### Share of N replaced by C needed for a chosen lattice parameter a in ZrN (rock salt)

The aim here is to find the share of N replaced by C at which ZrN (rock salt) has a lattice parameter a of 3.3038 Å, give or take 0.0040 Å. Each run uses PBE in Quantum ESPRESSO 7.5. The available settings are limited to 0, 33.3, 66.7 and 100 %.

First up is 100 %, giving 3.3286 Å. Run one used an extreme setting, and its value was too high. That leaves settings on one side only, and 33.3 % comes next, giving 3.2780 Å. The last two runs, joined by a straight line, suggest about 67 %. At 66.7 %, the nearest setting on offer, the result is 3.3053 Å. That is within tolerance of the target, so the search stops here after three runs.

The table that follows gathers the runs described above, listed in the order they were made.

| share replaced (%) | a (Å) |
|---|---|
| 100 | 3.3286 |
| 33.3 | 3.2780 |
| 66.7 | 3.3053 |